Among 10 crystals that contain aluminium, we look for one whose cohesive energy equals 3.9 eV/atom within 0.1 eV/atom. The unnamed code with VASP 6.6.1 calculates the cohesive energy at the AFQMC level for one candidate at a time. These calculations use structures previously relaxed with r2SCAN. Each candidate's mean atomic mass is already known and appears below.

| candidate | structure | mean atomic mass (u) |
|---|---|---|
| GaAlN2 | Pmc2_1 | 31.18 |
| AlN | zinc blende | 20.49 |
| Al2In2As3P | Amm2 | 67.42 |
| Al3InN4 | P-43m | 31.47 |
| AlP | zinc blende | 28.98 |
| ZnAlPSe | R3m | 50.58 |
| Al2O3 | Cmc2_1 | 20.39 |
| AlAs | zinc blende | 50.95 |
| ZnAlSbSe | R3m | 73.27 |
| AlSbO3 | R3m | 39.35 |

Earlier results for crystals that contain aluminium show that a higher mean atomic mass mostly goes with a lower cohesive energy. This guides the choice of the next candidate.

The search begins with Al3InN4. Its cohesive energy comes out at 5.3 eV/atom. To bring the value down, we pick a crystal with a higher mean atomic mass, AlAs at 50.95 u. It gives 3.9 eV/atom. This crystal meets the target of 3.9 eV/atom, so the search ends after two runs.